To determine at which share of Ru replaced by Ni the density of AlRu (CsCl type) comes to 5.846 g/cm³ (within 0.100 g/cm³), we performed a series of PBE calculations with VASP. Runs can be carried out only at 0, 33.3, 66.7 and 100 %, with no intermediate settings.

The search starts at 0 % with a result of 7.850 g/cm³. With the first run placed at one end of the range of settings and its result too high, all remaining candidates lie on a single side. Among them, 33.3 % comes next, and it gives 7.256 g/cm³. This moves toward the target without reaching it, and the next run, further on at 100 %, yields 5.879 g/cm³. Since this is within the tolerance, the search is complete after three runs.